We want a volume per atom of 21.378 Å³ for SiGe (zinc blende), within 0.040 Å³. The setting to change is the biaxial strain in the (001) plane. All runs are Tersoff calculations in LAMMPS. Only a fixed set of settings can be used. These are -1.5, -0.75, 0, +0.75 and +1.5 %.

The first setting is −1.5 %. It gives 20.895 Å³. The last run gives a value that is too low. The next setting follows from the fact that stretching a crystal usually gives it more volume. It is −0.75 %, and it gives 21.083 Å³. A linear estimate puts the target at about +0.43 %. We choose the nearest setting, +0.75 %. The run gives 21.461 Å³. The runs at −0.75 % and +0.75 % bracket the target. The next run is at 0 %, in between. The result is 21.272 Å³. The search ends without a match. The settings 0 % and +0.75 % are next to each other, and 21.378 Å³ lies between their results. Both miss the tolerance. +0.75 % comes closest, at 21.461 Å³. Linear interpolation between the two gives about +0.42 %.